Finding the biaxial strain in the (001) plane that gives Li2MnCoP2 (P-4m2) a chosen volume per atom

Here the biaxial strain in the (001) plane serves as the setting to be tuned. The goal is a volume per atom of 13.31 Å³ for Li2MnCoP2 (P-4m2), within 0.02 Å³, as calculated with PBEsol in SIESTA. The available runs cover the settings -1, -0.5, 0, +0.5 and +1 %. No other setting can be run.

The first run, at 0 %, gives 13.17 Å³. The value obtained so far was too low. It is known that stretching a crystal usually gives it more volume. The next run therefore used +0.5 %, on the side this points to. It gave 13.26 Å³. A linear estimate puts the target at roughly +0.78 %. The nearest setting, +1 %, gives 13.35 Å³. The settings +0.5 % and +1 % are adjacent in the available range. The target, 13.31 Å³, falls between their results. Neither result is within the tolerance, so no setting meets the target. The nearest result comes from +1 % and is 13.35 Å³. Linear interpolation between the two places the target at about +0.78 %.